Among 9 films that contain gallium, the search looks for an ionisation energy of 5.5 eV, allowing 0.1 eV. Each candidate is calculated separately with PBE in CP2K. The crystal structures were relaxed beforehand with r2SCAN. The table lists the band gap of every candidate, taken from earlier calculations.

| candidate | crystal structure | film | band gap (eV) |
|---|---|---|---|
| GaIn4P5(11-20) | R3m | 4.1 Å | 1.899 |
| GaCuS2(110) | I-42d | 5.6 Å | 1.052 |
| Al3Ga3Sb2As4(010) | Cm | 12.5 Å | 0.615 |
| YGaIn2N4(010) | Cm | 5.4 Å | 0.553 |
| GaInSb2(11-20) | R3m | 6.8 Å | 0.153 |
| Li3Al2GaO6(010) | C2/m | 12.8 Å | 3.507 |
| AlGaIn3Sb5(11-20) | R3m | 4.5 Å | 1.170 |
| GaIn3Te4(100) | I-42m | 12.4 Å | 0.291 |
| Ga2InAs3(010) | Cmc2_1 | 3.5 Å | 1.671 |

Earlier results for films that contain gallium show that those with a larger band gap mostly have a higher ionisation energy. This guides the choice of candidates.

1. The search starts with AlGaIn3Sb5(11-20), which gives 4.8 eV.
2. Too low. A crystal with a larger band gap is chosen, GaIn4P5(11-20) (1.899 eV), and gives 5.5 eV.

The search ends with this crystal.